## Searching crystals that contain chlorine for a wanted density

The goal is to find, among 12 crystals that contain chlorine, one with a density of 2.673 g/cm³ to within 0.200 g/cm³. We compute the density candidate by candidate, using rVV10 in the unnamed code.

For every candidate, we already know the mean atomic mass, listed here:

| candidate | structure | mean atomic mass (u) |
|---|---|---|
| SnH20Se2C8Cl4 | P2_1/c | 15.28 |
| BiCl | C2/m | 122.22 |
| MnZnBr2Cl2 | C2/m | 58.50 |
| VClO | Pmmn | 34.13 |
| ZnH14C14N2Cl2O | P-1 | 10.66 |
| Sb2H2C9S2Cl2 | P-1 | 28.74 |
| C4S3Cl4 | P-1 | 26.00 |
| VMoCl6 | P-31m | 44.95 |
| HfPbCl6 | Pmma | 74.80 |
| WMoP2Cl2 | P-6m2 | 68.77 |
| Mg2FeBr5Cl | P3m1 | 59.94 |
| LiAgTcCl6 | R3 | 47.17 |

So for crystals that contain chlorine, earlier results say the mean atomic mass and the density mostly rise together. A higher mean atomic mass tends to mean a higher density, and we pick on that basis.

Our first calculation is for HfPbCl6, which comes to 4.488 g/cm³.

That is too high, so a crystal with a lower mean atomic mass comes next: VClO, with a mean atomic mass of 34.13 u. It gives 3.447 g/cm³.

The result exceeds the target, and the search turns to a lower mean atomic mass. The choice is SnH20Se2C8Cl4, at 15.28 u, which yields 2.174 g/cm³.

A linear estimate from the last two results suggests a mean atomic mass of roughly 22.67 u. The nearest remaining candidate is C4S3Cl4, with 26.00 u, and it gives 2.126 g/cm³.

So C4S3Cl4 is a step the wrong way, which tells us there's more to this than the mean atomic mass. To raise the value, you take Sb2H2C9S2Cl2, with a higher mean atomic mass (28.74 u), and obtain 2.780 g/cm³.

So this is the crystal we were looking for.